Search over the strain along [110] under uniaxial stress for a desired density of MnCo2Pd (P4mm)

Which strain along [110] under uniaxial stress gives MnCo2Pd (P4mm) a density of 8.99 g/cm³, within 0.01 g/cm³? To find out, we ran PBE calculations in the unnamed code at several settings. Only the settings 0, +1, +2 and +3 % were available for the runs.

At +1 %, the starting point, the result is 8.97 g/cm³. Because stretching a crystal usually lowers its density, a result that is too low tells us which side of the range to try next. We therefore choose 0 % and obtain 9.00 g/cm³. The search is therefore complete after two runs. If the runs are interpolated, 8.99 g/cm³ itself corresponds to roughly +0.33 %.